A formation energy of -0.973 eV/atom, within 0.030 eV/atom, is sought among 12 crystals that contain aluminium. Candidates are calculated one after another with LDA in CP2K.

The table lists the candidates with their known mean atomic mass.

```
candidate,mean atomic mass (u)
Al2Ga2AsN3 (Cm),39
AlGaS3 (R32),39
AlCuSn (Fmmm),70
AlGa2In2As5 (R3m),77
Al2Co (antifluorite),38
AlGa2BN4 (R3m),29
Al3SbAs2 (P3m1),59
AlGaIn2AsP3 (Amm2),62
AlIn2SbAs2 (I-4m2),88
Al5GaAs3P3 (Pmm2),44
AlGaIn2As4 (R3m),78
Sc5AlN6 (P31m),28
```

In crystals that contain aluminium, the mean atomic mass and the formation energy mostly rise together, as earlier results show. Those with a higher mean atomic mass thus tend to have a higher formation energy. This guided the search. The first candidate is AlCuSn. Its formation energy is 0.053 eV/atom. This lies above the target. A lower mean atomic mass is needed. AlGa2BN4 has 29 u and gives -0.990 eV/atom. This crystal is therefore the one sought.